### Finding a crystal with the required minimum direct gap among crystals of three elements

Task: among 8 crystals of three elements, identify one whose minimum direct gap is 2.26 eV to within 0.05 eV. The minimum direct gap is obtained with PBEsol calculations in VASP, one crystal at a time. Structural relaxation had been carried out beforehand with rev-vdW-DF2.

The candidates are listed below with their mean atomic mass, which is known beforehand.

| candidate | structure | mean atomic mass (u) |
|---|---|---|
| Mo2Te3Se | P2_1/m | 108.95 |
| CaPb2I6 | P3m1 | 135.10 |
| HgPb2I6 | P3m1 | 152.93 |
| WMoSe4 | Pmmn | 99.28 |
| Mo4Te7Se | P3m1 | 113.00 |
| WMoTe4 | P-6m2 | 131.70 |
| CdPb2I6 | P3m1 | 143.13 |
| ZnPb2I6 | P3m1 | 137.91 |

For crystals of three elements, earlier results show the minimum direct gap is mostly larger where the mean atomic mass is higher. That points the way.

The calculation for WMoSe4, taken first, gives 1.11 eV. The value is too low. Moving to a higher mean atomic mass, CaPb2I6 (135.10 u) gives 2.27 eV. This crystal therefore meets the requirement, which ends the search.